**LiMgP (P-62m): finding the share of P replaced by Te that gives a target lattice parameter c**

To find the share of P replaced by Te at which LiMgP (P-62m) has a lattice parameter c of 3.86 Å, within 0.01 Å, a series of PBE calculations was run in the unnamed code. Only the settings 0, 5.56, 11.11 and 16.67 % were available for the runs.

At 11.11 %, the first calculation gives a value of 3.91 Å. The first value lies above the target, but with only one point the direction is unclear. A second run at 5.56 % gives 3.88 Å. A straight line through the last two runs reaches the target at about 1.9 %. The nearest available setting is 0 %, which gives 3.85 Å. This meets the target of 3.86 Å within the tolerance, so the search stops after three runs.